The search covers 10 crystals of space group Cmmm that contain oxygen. Minimum direct gap is calculated successively with LDA in FLEUR until a value within 0.10 eV of 1.01 eV is found. Structure relaxation was carried out with r2SCAN prior to the calculations reported here.

Each candidate is listed with its known mean atomic mass.

| candidate | mean atomic mass (u) |
|---|---|
| HfGeO4 | 52.5 |
| Mg3ZnO4 | 25.3 |
| TiSnO4 | 38.4 |
| Si3SnO8 | 27.6 |
| Bi4TeSO4 | 106.0 |
| GeSnO4 | 42.6 |
| Sr2I2O | 89.0 |
| Ca2OF2 | 26.8 |
| HfSnO4 | 60.2 |
| Mg5ZnO6 | 23.6 |

For crystals of space group Cmmm that contain oxygen, earlier results indicate that the minimum direct gap is mostly smaller where the mean atomic mass is higher. Candidates are selected accordingly.

For HfSnO4, the first candidate, the calculation gives 2.26 eV. The value is too high. Sr2I2O, whose mean atomic mass is higher at 89.0 u, is calculated next and gives 2.45 eV. With Sr2I2O, the search moved away from the target, showing that mean atomic mass is not all that counts. Since the value is above the target, Bi4TeSO4 is chosen for its higher mean atomic mass (106.0 u). Result: 1.05 eV. This crystal fits the search, which ends after three runs.